Search for the biaxial strain in the (010) plane that gives Al2GaInO6 (Cm) a target band gap

The biaxial strain in the (010) plane is to be found at which Al2GaInO6 (Cm) has a band gap of 2.90 eV, within 0.01 eV. Calculations are done with PBEsol in the unnamed code. The available settings are limited to -3, -2, -1 and 0 %.

The first run is made at -2 %. Result: 2.99 eV. The value is too high, and the direction to go is not yet clear. A second run at -1 % gives 2.90 eV. The target is reached within the tolerance, and the search is stopped.